## Screening mercury-doped crystals for a given substitution energy

I went looking among 12 mercury-doped crystals for one with a substitution energy of 2.9 eV (tolerance 0.2 eV), running the unnamed code with PBEsol on one candidate after another.

Earlier calculations give the distance to the site's neighbours for each candidate, as follows:

```
candidate    crystal structure                      defect  mean distance to neighbours (Å)
In2AsN                     R3m  Hg-doped, cell of 28 atoms                             2.45
In2Si2O7                  C2/m  Hg-doped, cell of 33 atoms                             2.31
CdSe               zinc blende  Hg-doped, cell of 32 atoms                             2.65
K2Ag2SiGeO6                 C2  Hg-doped, cell of 36 atoms                             2.28
AlGa2In3P6                  C2  Hg-doped, cell of 36 atoms                             2.51
InAs                 rock salt  Hg-doped, cell of 32 atoms                             2.84
TiZnO3                     R-3  Hg-doped, cell of 40 atoms                             2.31
AlAgO2                    R-3m  Hg-doped, cell of 28 atoms                             2.24
In3Sb2P                   P3m1  Hg-doped, cell of 24 atoms                             2.74
ZnSiP2                   I-42d  Hg-doped, cell of 40 atoms                             2.49
BeCdGe2P4                  I-4  Hg-doped, cell of 40 atoms                             2.48
La2Al3In                  Pmm2  Hg-doped, cell of 24 atoms                             2.71
```

Earlier results for mercury-doped crystals show that those with a larger distance to the site's neighbours mostly have a lower substitution energy, so I used that to guide my choice.

The first crystal I calculated was Hg-doped ZnSiP2, which gave 0.9 eV. That was too low. I tried Hg-doped TiZnO3 next, with a distance to the site's neighbours of 2.31 Å, which is smaller, and found 2.9 eV. So this one fits, and I did not need to look further.